revTPSS calculations in VASP are used to identify, among 14 crystals of space group Cm, a crystal whose band gap equals 1.56 eV within 0.06 eV. One candidate is calculated at a time. The crystal structures had been relaxed beforehand with PBEsol.

The following table gives the mean atomic mass of each candidate, which is known in advance.

| candidate | mean atomic mass (u) |
|---|---|
| AlGa2P3 | 43 |
| Al2AsN | 36 |
| SiSnPb | 118 |
| YSc3AlN5 | 32 |
| GaIn2Sb3N6 | 62 |
| GeSnSb4Te8 | 121 |
| Si2Ge3Sn | 65 |
| Al5SbAs4 | 56 |
| AlGa3O6 | 33 |
| Si4Ge7Pb3 | 89 |
| TaNbP4 | 66 |
| GaIn2As2P | 80 |
| In5SbAs4 | 100 |
| Ga5SbAs4 | 77 |

The choice of candidates is guided by earlier results for crystals of space group Cm, in which those with a higher mean atomic mass mostly show a smaller band gap.

1. Calculation of the first candidate, SiSnPb, gives 0.00 eV.
2. Since this result is too low, a crystal with a lower mean atomic mass is selected next: GaIn2Sb3N6, with 62 u, which gives 0.75 eV.
3. A lower mean atomic mass is sought next because the value is too low, and AlGa3O6, with a mean atomic mass of 33 u, gives 2.83 eV.
4. The target is estimated at a mean atomic mass of about 51 u by a straight line through the last two points, and Al5SbAs4, with 56 u, is the closest remaining choice. It gives 1.08 eV.
5. A linear estimate from the last two results puts the target near a mean atomic mass of 50 u. The nearest remaining candidate, AlGa2P3, with 43 u, yields 1.55 eV.

The target of 1.56 eV is thus met by this crystal, and no further candidates were examined.